Which of 9 crystals that contain zirconium has a formation energy of -1.094 eV/atom, within 0.040 eV/atom? We calculate the formation energy for one candidate at a time, with PET-OMat-S in UPET. The table below shows the mean nearest-neighbour distance for each candidate, taken from earlier calculations.

```
candidate    structure  mean nearest-neighbour distance (Å)
ZrHfAs3Se         P4mm                                2.797
ZrCd3       Cu3Au type                                3.129
Zr6GaSn          P-6m2                                3.079
ZrTaNb4N6         P3m1                                2.214
ZrTiVSi6            P2                                2.540
ZrCr2N3          P-3m1                                2.126
ZrSeS             Imma                                2.619
BaSc2Zr          P-6m2                                3.216
ZrNb3Mo2C3        P3m1                                2.178
```

Earlier data on crystals that contain zirconium show a trend. Those with a larger mean nearest-neighbour distance mostly also have a higher formation energy. We let this trend guide the search.

Candidate one is ZrCd3. The calculation gives -0.104 eV/atom. This is too high. So we pick a crystal with a smaller mean nearest-neighbour distance: ZrTaNb4N6, with 2.214 Å. It gives -1.070 eV/atom. This is within the tolerance of the target, and the search stops after two runs.